Among 13 crystals of space group Pm-3m, one with a bulk modulus of 65.49 GPa (tolerance 10.00 GPa) is sought. Candidates are calculated one by one using MACE-MPA-0 in MACE 0.3.16. The mean nearest-neighbour distance of each candidate is known from earlier calculations and is listed below.

| candidate | mean nearest-neighbour distance (Å) |
|---|---|
| ScSn3N4 | 2.4093 |
| TiIn3N4 | 2.3153 |
| Na3TlTe3 | 3.1741 |
| Mg3CuO4 | 2.1247 |
| Y3AlO | 2.5766 |
| ZnCo3C | 2.0221 |
| Ca3MnO4 | 2.3809 |
| MnCd3O4 | 2.3607 |
| HfTa3C4 | 2.2540 |
| Hf3TaC4 | 2.2995 |
| TaMo3C4 | 2.2021 |
| Y3ScO | 2.6499 |
| Sr3NiO4 | 2.5132 |

Earlier results for crystals of space group Pm-3m show that those with a larger mean nearest-neighbour distance mostly have a lower bulk modulus. This guides the choice of candidates.

The search begins with ScSn3N4, for which the result is 111.94 GPa. Since the result is above target, Sr3NiO4 is chosen for its larger mean nearest-neighbour distance of 2.5132 Å. It gives 86.50 GPa. By a linear estimate the target corresponds to a mean nearest-neighbour distance of about 2.5990 Å. The nearest remaining candidate, Y3AlO (2.5766 Å), gives 73.68 GPa. This crystal meets the target, and no further candidates need to be checked.